Among 11 crystals of space group Fd-3m, we seek one whose maximum zone-centre phonon frequency without LO shift is 365 cm⁻¹, to within 20 cm⁻¹. Each candidate is calculated in turn with PBE, using VASP. Earlier work has established the volume per atom of all candidates. The values are as follows.

```
candidate,volume per atom (Å³)
SnS2,24.42
Ca2Ta2O7,13.27
Zr3N4,13.74
TiS2,19.71
Ta2Zn2O7,12.40
CsSe2O6,13.73
Y2Ti2O7,11.92
Ge3N4,10.25
PtS2,21.48
HfS2,23.29
Ga2Ge2O7,10.00
```

Among crystals of space group Fd-3m, a larger volume per atom has mostly gone together with a lower maximum zone-centre phonon frequency without LO shift in earlier results. We use this tendency to choose among the candidates.

Starting with Ta2Zn2O7, we obtain 919 cm⁻¹. The result exceeds the target. We therefore turn to SnS2, whose volume per atom is larger at 24.42 Å³, and obtain 304 cm⁻¹. Assuming a straight-line relation between the last two results, we arrive at a volume per atom of about 23.23 Å³. Taking HfS2, at 23.29 Å³ the nearest remaining, we find 324 cm⁻¹. A linear estimate from the last two results places the target near a volume per atom of 20.97 Å³. The closest remaining candidate is PtS2, with 21.48 Å³. It yields 340 cm⁻¹. From a linear estimate based on the last two results, the target should lie at a volume per atom of about 18.65 Å³. The nearest candidate left is TiS2 (19.71 Å³), which gives 368 cm⁻¹. The result matches the target of 365 cm⁻¹ within the tolerance, so this is the crystal we were looking for.